Here the question is which crystal among 16 crystals of three elements reaches a volume per atom of 19.1 Å³, within 0.6 Å³. We calculate the volume per atom candidate by candidate with PET-MAD-S 1.6 in UPET 0.3.1.

The following table shows the known mean atomic mass of all candidates.

```
candidate,structure,mean atomic mass (u)
NbSbSe4,Cmmm,88.4
GeSn2C,R3m,80.5
LiCu2Sn,P6_3/mmc,63.2
ZnHg4S5,I-4m2,102.8
CoAuSe4,P2_1/c,95.3
ZrTi3N4,Pm-3m,36.4
AlGa4As5,R3m,68.0
NbTlF8,Amm2,44.9
Mg2Cu3Si,P6_3/mmc,44.6
AlGa5P6,Cm,46.8
Al7GaN8,Pmm2,23.2
SrPd2Ge2,I4/mmm,89.1
Sr2ZnN2,I4/mmm,53.7
Si6SnPb,R3m,61.8
SrCd2S3,Cmmm,68.1
Sr3SnO,Pm-3m,79.5
```

For crystals of three elements, earlier results suggest that a higher mean atomic mass mostly goes with a larger volume per atom. This trend helps us decide which candidate to try next.

1. The first candidate is ZnHg4S5, and the calculation gives 24.7 Å³.
2. Too high. A crystal with a lower mean atomic mass should bring us closer, so we try Sr3SnO with 79.5 u, which gives 27.4 Å³.
3. Contrary to the rule of thumb, Sr3SnO takes us further from the target. Clearly the mean atomic mass does not decide everything, and the search goes on. Since we are above the target, the next candidate should have a lower mean atomic mass. We choose NbTlF8, whose mean atomic mass is 44.9 u, and get 13.6 Å³.
4. A straight line through the last two results puts the target at a mean atomic mass of about 58.7 u. Nearest remaining: Si6SnPb (61.8 u), which gives 24.0 Å³.
5. A straight line through the last two results puts the target at a mean atomic mass of about 53.8 u. Of the candidates left, Sr2ZnN2 is closest, at 53.7 u. It gives 18.9 Å³.

With this result the search is over, because this crystal is the one being sought.